Using SevenNet-l3i5+D3(BJ) in SevenNet, we searched for the biaxial strain in the (10-10) plane at which PtS2 (CdI2 type) has a maximum zone-centre phonon frequency without LO shift of 301 cm⁻¹, within 1 cm⁻¹. Only -3, -1.5, 0 and +1.5 % are available as settings for the runs.

We started at -3 %. This gives 315 cm⁻¹. The first run, at one end of the range of settings, gave a value above the target. All remaining settings lay on one side of it. We therefore ran 0 % next, which gave 301 cm⁻¹. This is within the tolerance, and the search ends.